Pressure required for a target mean nearest-neighbour distance in Si3Sn4C9 (P3m1)

Calculations with rVV10, carried out in the unnamed plane-wave code, were used to determine the pressure at which the mean nearest-neighbour distance of Si3Sn4C9 (P3m1) equals 1.876 Å within 0.001 Å. Results exist for the settings 0, 2, 4, 6 and 8 GPa only. Intermediate settings were not computed.

The first run, at 6 GPa, gives 1.865 Å.

As pressure usually brings the atoms closer together, and the value obtained so far was too low, the search continued with 2 GPa. The result was 1.876 Å. As the result falls within the tolerance, the search is complete.